# Which of the crystals of three elements comes closest to the wanted effective electron mass

Which of 12 crystals of three elements has an effective electron mass of 0.285 mₑ, within 0.020 mₑ? The effective electron mass is calculated with LAK in VASP, one candidate at a time. Values of the band gap from earlier calculations are given below for all candidates.

| candidate | band gap (eV) |
|---|---|
| Si2Ge3Sn (Cm) | 0.50 |
| Li8PbO6 (R-3) | 2.95 |
| LaAlO3 (R-3c) | 4.50 |
| Al4As3P (P-43m) | 2.10 |
| LaLuF6 (P2/m) | 7.16 |
| MgSnO2 (P2_1/m) | 2.46 |
| MgGeN2 (P3m1) | 0.76 |
| TaRuAs (half-Heusler) | 0.92 |
| TiSiO4 (P-42_1m) | 2.12 |
| CsSnP (P6_3mc) | 0.87 |
| MgZnSe2 (R-3m) | 1.04 |
| LuYF6 (P2/m) | 7.83 |

Earlier results for crystals of three elements show that those with a larger band gap mostly have a larger effective electron mass. This guides the choice. The calculation for MgSnO2, the first candidate, yields 0.671 mₑ. To bring the value down, a candidate with a smaller band gap is taken: TaRuAs, at 0.92 eV. The result is 0.223 mₑ. By a linear estimate from the last two results, the target corresponds to a band gap near 1.13 eV. MgZnSe2, with 1.04 eV, is the closest remaining candidate and gives 0.243 mₑ. The value lies below the target. Next comes Al4As3P, which has a larger band gap, namely 2.10 eV, and gives 0.328 mₑ. The search yields no result. By the rule of the search and the values obtained so far, the required band gap is between 1.04 eV and 2.10 eV. The candidates not yet tried all fall outside this range. The closest value, 0.243 mₑ, belongs to MgZnSe2.